At which strain along [001] under uniaxial stress does the uniaxial stress of W2MoSi3Ge3 (Cm) reach −3.4 GPa, within 0.6 GPa? This was determined with PBE calculations in CP2K. At -1.5, -0.75, +0.75 and +1.5 %, and at no other setting, runs could be performed.

A value of 5.5 GPa is obtained in the first run, at +1.5 %.

So far the result is too high, and more stretching needs more tensile stress. The search therefore moves to −0.75 %, where the value is −3.0 GPa.

This lies within the tolerance, so the search ends here.